## Searching crystals of space group I-4m2 that contain nitrogen for a chosen elastic constant C33

We look for a crystal among 8 crystals of space group I-4m2 that contain nitrogen whose elastic constant C33 is 130.43 GPa, within 5.00 GPa. The elastic constant C33 is calculated with PBEsol, using VASP, for one candidate after the other.

The formation energy of each candidate is known from earlier calculations and is listed below.

| candidate | formation energy (eV/atom) |
|---|---|
| Al2InP2N | -0.48 |
| AlB2PN2 | -0.68 |
| Al3As2N | -0.50 |
| AlIn2As2N | -0.09 |
| Ga3As2N | -0.16 |
| Ga2InN3 | -0.38 |
| AlGa2As2N | -0.19 |
| In3As2N | 0.02 |

Earlier results for crystals of space group I-4m2 that contain nitrogen show that those with a higher formation energy mostly have a lower elastic constant C33. We use this to guide the choice of the next candidate.

We begin with Ga2InN3. Its elastic constant C33 comes out as 235.97 GPa. Since the result is above the target, we look for a higher formation energy. Ga3As2N, at -0.16 eV/atom, gives 127.13 GPa. Since this is close enough to 130.43 GPa, we have found the crystal and stop here after two runs.